Calculations at the MACE-MPA-0 level in MACE 0.3.16 are used here to find at which biaxial strain in the (001) plane the in-plane stress of CdCu2SnO4 (C2/m) equals -1.519 GPa, within 0.300 GPa. We can run the calculations at -1.5, -0.75, +0.75 and +1.5 %, and at no other settings.

At +0.75 %, the first result is 1.440 GPa. So far the result is too high. It is known that more stretching needs more tensile stress. Following this, the search moves to -1.5 % and obtains -3.013 GPa. A straight line through the last two runs reaches the target at about -0.75 %. The nearest available setting is -0.75 %, which gives -1.484 GPa. Being within the tolerance, this result concludes the search.